# Setting the share of Rb replaced by Ag to obtain a given bulk modulus for RbCl (rock salt)

For RbCl (rock salt), we search for the share of Rb replaced by Ag that gives a bulk modulus of 29.41 GPa, within 2.00 GPa, using PBEsol as implemented in Quantum ESPRESSO. We compute this quantity only at 0, 25, 50, 75 and 100 %.

The first run, at 0 %, gives 16.56 GPa. The search starts at one end of the range, where the value turns out too low. The remaining settings all lie on one side, and the run with 50 % returns 28.24 GPa. This result lies within the tolerance, and the search ends.